**Finding a wanted density of states near the Fermi level among crystals of four elements**

Using PBEsol in CP2K, the density of states near the Fermi level is calculated for candidates from a set of 8 crystals of four elements, one after another, until one reaches 0.21 states/eV per atom within 0.02 states/eV per atom. All structures had first been relaxed using r2SCAN+D3(BJ), and these calculations start from the relaxed geometries.

The following table gives the known mean atomic mass of every candidate.

```
candidate  mean atomic mass (u)
NbReSe2S2                 83.53
Ga2CdSiO6                 37.59
NbMoSe2S2                 68.49
HfWTe2Se2                129.25
ZnGa2GeO6                 37.34
HfZnGa2O6                 47.93
Ga2CuSiO6                 32.71
NbPtSe2S2                 85.01
```

The choice is guided by earlier results for crystals of four elements, in which a higher mean atomic mass was mostly accompanied by a higher density of states near the Fermi level. The first calculation is made for NbReSe2S2 and yields 0.67 states/eV per atom. Since the result is above the target, a crystal with a lower mean atomic mass is chosen next. This is Ga2CuSiO6, whose mean atomic mass is 32.71 u, and its result is 0.22 states/eV per atom. This is close enough to the target of 0.21 states/eV per atom, and the search among the crystals ends here.